### Screening films with (110) faces that contain chlorine by electron affinity

This search looks for an electron affinity of 4.016 eV, within 0.100 eV, among 8 films with (110) faces that contain chlorine, calculating one candidate at a time with PBE0@PBE in GPAW. The geometries used here were relaxed with PBE in an earlier step. The band gap of every candidate is known from earlier calculations:

| candidate | crystal structure | film | band gap (eV) |
|---|---|---|---|
| NaCl(110) | rock salt | 6.0 Å | 6.058 |
| Rb2BrCl(110) | P4/mmm | 8.7 Å | 5.700 |
| KCl(110) | – | 11 Å, K at the surface | 6.304 |
| K3Ag2Cl5(110) | – | 11 Å, Ag at the surface | 4.463 |
| Rb2K3Cl5(110) | – | 11 Å, Rb at the surface | 6.227 |
| K3Na2Cl5(110) | – | 11 Å, Na at the surface | 5.977 |
| CsKSnCl6(110) | F-43m | 3.7 Å | 5.124 |
| SrCa2Cl2F4(110) | – | 10 Å, Cl at the surface | 7.577 |

For films with (110) faces that contain chlorine, earlier results show band gap and electron affinity mostly moving in opposite directions. A larger band gap therefore points to a smaller electron affinity. Candidate one is NaCl(110), at 1.466 eV. Too low, so the search moves to a smaller band gap and takes K3Ag2Cl5(110) (4.463 eV), which yields 3.995 eV. That matches the target of 4.016 eV, so this is the crystal sought. The search ends after two runs.